With r2SCAN in the unnamed code, the formation energy of 14 crystals of space group I-4 is calculated in turn to find one within 0.100 eV/atom of -3.554 eV/atom. The volume per atom of the candidates, taken from earlier calculations, is listed below.

| candidate | volume per atom (Å³) |
|---|---|
| Zn2GeSnAs4 | 23.9 |
| AgAuRe2O8 | 14.0 |
| GaCuHg2Te4 | 31.1 |
| CdGe2SnP4 | 23.0 |
| BaSrZrTiO6 | 13.4 |
| Ca2SiGeN4 | 12.5 |
| AlGaHgSe4 | 26.1 |
| Sr2SiGeN4 | 13.7 |
| ZrHf2TiO8 | 11.0 |
| MgCdSi2As4 | 23.7 |
| ZnSnPbSe4 | 31.5 |
| ZnAu2SiSe4 | 23.7 |
| Tl2CuAgTe4 | 33.3 |
| ZnAg2SiSe4 | 24.1 |

Among crystals of space group I-4, a larger volume per atom mostly goes with a higher formation energy, according to earlier results. The search uses this.

First comes MgCdSi2As4, which gives -0.319 eV/atom. This is above the target. A candidate with a smaller volume per atom should help, and ZrHf2TiO8 has one, at 11.0 Å³. Its result is -3.640 eV/atom. This crystal is the one looked for, found after two runs.